The aim is to find the strain along [010] under uniaxial stress for which AgAuTe4 (P2/c) has a volume per atom of 29.338 Å³, to within 0.020 Å³. Calculations with r2SCAN, carried out in the unnamed plane-wave code, serve this purpose. The set of permitted settings comprises -0.75, 0, +0.75 and +1.5 % and nothing beyond these.

At 0 %, the first run produces a value of 29.450 Å³.

It is known that stretching a crystal usually gives it more volume. As the value at this stage is too high, the search proceeds to -0.75 %, which gives 29.332 Å³.

The value falls within the accepted tolerance, which brings the search to an end after two runs.